At what share of Ta replaced by Nb does the lattice parameter a of Ta (bcc) come to 3.2760 Å, give or take 0.0006 Å? This search answers the question with PBEsol calculations run in VASP. Runs are available at 0, 25, 50, 75 and 100 % and at no other settings.

Starting at 75 %, we get a result of 3.2735 Å.

Since the result is below the target and one run gives no direction, we add a run at 25 %, which yields 3.2790 Å.

Drawing a straight line through the last two points puts the target near 52 %. We run the closest available setting, 50 %, and obtain 3.2763 Å.

That is within the tolerance, and the search stops here, after three runs in total.